# Picking a crystal from the crystals of space group Cm by its Young's modulus

Using PET-MAD-S 1.6 in UPET, I compute the Young's modulus of one candidate after another among 11 crystals of space group Cm until one is at 222 GPa to within 6 GPa.

Here is the volume per atom of each candidate, as known from earlier work:

\begin{tabular}{lr}
\hline
candidate & volume per atom (Å³) \\
\hline
Al3GaPN3 & 12.656 \\
Al4Sb2AsP & 25.342 \\
AlGa4P4N & 18.148 \\
AlGa2In3N6 & 13.188 \\
Sr2Pb2Bi3Cl3 & 34.102 \\
AlGa2In2BAs6 & 22.752 \\
Ga2SnPbAs2P2 & 21.885 \\
Al4SbAsP2 & 23.202 \\
Al7AsP6 & 20.844 \\
GaIn4BN6 & 12.639 \\
TaNbO3 & 11.485 \\
\hline
\end{tabular}

I go by a trend among crystals of space group Cm: a larger volume per atom usually comes with a lower Young's modulus.

1. Starting with Ga2SnPbAs2P2, I get a Young's modulus of 73 GPa.
2. To bring the value up I chose TaNbO3, whose volume per atom of 11.485 Å³ is smaller. Its result is 263 GPa.
3. Linear estimate: volume per atom about 13.729 Å³. Nearest remaining: AlGa2In3N6, 13.188 Å³. Result: 205 GPa.
4. A straight line through the last two results puts the target at a volume per atom of about 12.689 Å³. Among those left, Al3GaPN3 comes nearest (12.656 Å³), and it gives 225 GPa.

Good enough: this crystal meets the target, and it took four runs.